The aim of this series of runs is to find the biaxial strain in the (001) plane at which the band gap of Sc2GeTe2Se2 (I-4m2) reaches 0.53 eV, within 0.01 eV. Each run is a PBE calculation in VASP 6.6.1. The calculations start from crystal structures that had previously been relaxed with r2SCAN. Calculations in this data set can be run only at -2, -1, 0, +1 and +2 %, and no intermediate settings are available.

A first calculation at 0 % returns 0.41 eV.

Because the value falls short of the target and the right direction cannot be told from a single run, a second run is placed at +2 %, with the result 0.52 eV.

With this the search was complete, since the result is within the tolerance.